I search 12 crystals that contain titanium for a formation energy of -1.7586 eV/atom ± 0.1000 eV/atom, calculating one candidate after another with MACE-MPA-0 in MACE. I start from the mean nearest-neighbour distances of the candidates, which earlier calculations provide:

```
candidate    structure  mean nearest-neighbour distance (Å)
TiFeNiRe          P4mm                                 2.52
ZrTiO4            C2/m                                 1.93
ZrTi              C2/m                                 2.96
BaTiSnPbO6          Pm                                 2.11
TiIrSi2         Pmc2_1                                 2.39
Ca2TiRuO6         I4/m                                 2.06
TiB2            P6/mmm                                 1.96
Ti2TaSi4Ge2       C222                                 2.55
LaTiSO2         P4/mmm                                 2.24
HfTiTaN3         P-3m1                                 2.18
Ti2GeSnO6       P4/mmm                                 2.11
TiV3S8            Immm                                 2.32
```

For crystals that contain titanium, earlier results show mean nearest-neighbour distance and formation energy mostly rising together: a larger mean nearest-neighbour distance usually means a higher formation energy. I pick candidates accordingly. The first candidate is LaTiSO2, and its formation energy comes out as -2.6578 eV/atom. The result is below the target. Next is TiFeNiRe, whose mean nearest-neighbour distance is larger at 2.52 Å. It gives -0.0485 eV/atom. The linear estimate from the last two runs is a mean nearest-neighbour distance near 2.34 Å. The closest remaining candidate is TiV3S8, at 2.32 Å. It gives -0.8290 eV/atom. The search closes without a hit. Aiming at -1.7586 eV/atom, I expected the wanted mean nearest-neighbour distance to fall between 2.24 Å and 2.32 Å, following the results so far and the search rule. No candidate left untried falls in that range. My closest result was -2.6578 eV/atom, for LaTiSO2.